# Setting the effective hole mass of MoSeS (R3m) through the biaxial strain in the (0001) plane

Search over biaxial strain in the (0001) plane for MoSeS (R3m), target effective hole mass 0.840 mₑ within 0.010 mₑ, using PBE+D3(BJ) in GPAW. Choice of setting is restricted to -2, -1, 0, +1 and +2 %.

At +2 % the result is 0.663 mₑ. With the first run at an end of the range and its value too low, only one direction is left. Running 0 % gives 0.775 mₑ.

The last two points, joined by a straight line, give about −1.2 %. Closest available is −1 %, giving 0.844 mₑ. This lies within tolerance. No further runs are needed.